Finding the biaxial strain in the (010) plane that gives LuScTaNbO8 (P2) its wanted band gap

For LuScTaNbO8 (P2), we search for the biaxial strain in the (010) plane that yields a band gap of 4.27 eV within 0.02 eV, running LAK calculations in VASP. The crystal structures rest on a relaxation with PBEsol, carried out before the present calculations. We restrict the runs to 0, +1.5, +3 and +4.5 %, and no intermediate settings are computed.

The first run, at 0 %, gives 4.31 eV.

With the first run at the edge of the range and its value too high, every remaining candidate lies on one side. The search turns to +1.5 % and obtains 4.20 eV.

The target of 4.27 eV falls between the results for 0 % and +1.5 %, and no setting lies between these two. Neither result is within the tolerance. The best available choice is 0 %, with 4.31 eV, while a straight line between the two results reaches the target at about +0.5 %.